Among 10 crystals of space group Fm-3m, we look for one with a static permittivity of 45.6 within 1.0, calculating the static permittivity with LDA in VASP for one candidate at a time. Previous calculations already determine the band gap for every candidate, which the table summarises.

| candidate | band gap (eV) |
|---|---|
| Ba2ScTaO6 | 3.1 |
| Sr2TiSnO6 | 3.2 |
| Ba2TiSnO6 | 3.1 |
| Cs2YAgF6 | 3.0 |
| K2SiF6 | 7.8 |
| Ba2ZrSnO6 | 4.3 |
| Cs2LiYF6 | 7.8 |
| Ba2ZrPbO6 | 2.6 |
| Cs2NaYF6 | 7.4 |
| Cs2KYF6 | 6.8 |

For crystals of space group Fm-3m, earlier results link a larger band gap to a mostly lower static permittivity, and the search relies on this link.

The search starts at K2SiF6, whose static permittivity is 4.8.

Since the result is too low, the next candidate has a smaller band gap. We choose Ba2ZrPbO6 (2.6 eV) and obtain 45.2.

The value lies within the tolerance, so this is the crystal in question and no further candidates need checking.